We searched for the pressure that brought the transverse speed of sound of C (diamond) to 12.294 km/s, to within 0.006 km/s, using PBEsol calculations in VASP. Only a fixed set of settings was available for the simulations: 0, 3, 6, 9 and 12 GPa.

A first calculation at 9 GPa yielded 12.267 km/s. That was too low, and a single run could not show which way to go, so a second run followed at 3 GPa. It gave 12.210 km/s. Fitting a straight line to the last two runs gave an estimate of about 11.8 GPa. The closest available setting was 12 GPa, and it yielded 12.294 km/s. The value was within the tolerance of the target, which ended the search after three runs.